**Crystals of space group Pm-3m screened for a target elastic constant C12**

The aim is to identify, among 10 crystals of space group Pm-3m, one whose elastic constant C12 equals 73.4 GPa within 4.0 GPa. Each candidate is calculated separately in Quantum ESPRESSO 7.5 using PBEsol. For each candidate, the mean nearest-neighbour distance is available from earlier work and appears in the table below.

```
candidate  mean nearest-neighbour distance (Å)
Na3AgO                                  2.4916
MgNi3C                                  2.0428
La3AlP                                  2.9827
Ag3IO                                   2.4626
K3SF                                    2.7003
Mg3CdO4                                 2.1989
YIn3N4                                  2.3538
Sr3AsCl3                                3.0084
Ti3AlC                                  2.2415
La3TlC                                  2.7979
```

The search is guided by earlier results for crystals of space group Pm-3m: in these, a larger mean nearest-neighbour distance is mostly accompanied by a lower elastic constant C12. K3SF is taken as the starting candidate, and its elastic constant C12 is found to be 8.7 GPa. Too low. The search turns to Mg3CdO4, whose mean nearest-neighbour distance of 2.1989 Å is smaller, and finds 102.4 GPa. A straight line through the last two results puts the target at a mean nearest-neighbour distance of about 2.3541 Å. Among the remaining candidates, YIn3N4 comes nearest, with 2.3538 Å, and it gives 110.8 GPa. The result for YIn3N4 moved away from the target, contrary to the rule of thumb, which shows that the mean nearest-neighbour distance alone does not decide the outcome. The search continues. With the value too high, Na3AgO is chosen next for its larger mean nearest-neighbour distance of 2.4916 Å. The calculation returns 15.9 GPa. The straight line defined by the last two results meets the target at a mean nearest-neighbour distance of approximately 2.4081 Å. The next calculation is therefore for Ag3IO, whose mean nearest-neighbour distance of 2.4626 Å is the closest available, and it gives 72.5 GPa. This crystal therefore meets the target of 73.4 GPa within the tolerance and is the one sought.